Which thickness of a film with (0001) faces gives SiO2 (P3_221) an electron affinity of 4.62 eV, within 0.01 eV? Runs with PBEsol+D3 in SIESTA 5.4.2 settle it. Relaxation of the structures had been done earlier, with PBEsol. Runs can be done only at 7.3, 9.1, 10.9 and 12.7 Å.

The run at 7.3 Å comes first and returns 4.87 eV. Since the first run, at an extreme setting, came out too high, the search can only move in one direction. 9.1 Å is next and yields 4.67 eV. Right direction, too small a step. The next run is further on, at 12.7 Å, and gives 4.59 eV. With the target bracketed by 9.1 Å and 12.7 Å, the next setting is 10.9 Å, which gives 4.62 eV. That meets the target 4.62 eV within the tolerance. Search complete after four runs.